### Finding the biaxial strain in the (0001) plane that gives KAs4IO6 (P6/mmm) the wanted mean nearest-neighbour distance

At which biaxial strain in the (0001) plane does the mean nearest-neighbour distance of KAs4IO6 (P6/mmm) reach 2.121 Å, within 0.001 Å? To answer this I ran calculations with PET-OMat-S in UPET. Please keep in mind that the runs are restricted to 0, +0.5, +1 and +1.5 %.

The calculation at 0 %, the first of the series, gave 2.111 Å. It is known that stretching a crystal usually moves its atoms apart. As the value was too low, the next run used +1 %, and the result was 2.121 Å. As this is within the tolerance, no further runs were needed. The search took two runs in total.